At which pressure does the density of Zr2Ni (I4/mcm) come to 7.62 g/cm³, within 0.02 g/cm³? This is determined from r2SCAN calculations carried out in the unnamed plane-wave code. Calculations can be carried out only at 0, 1.5, 3 and 6 GPa.

A first calculation at 0 GPa gives 7.30 g/cm³. The current value is too low. It is known that pressure raises the density. The search therefore moves to 3 GPa, which yields 7.47 g/cm³.

The straight line through the two most recent results meets the target at roughly 5.6 GPa. At 6 GPa, the nearest setting that can be used, the calculation gives 7.63 g/cm³. This value meets the target of 7.62 g/cm³ within the tolerance, and no further run is needed.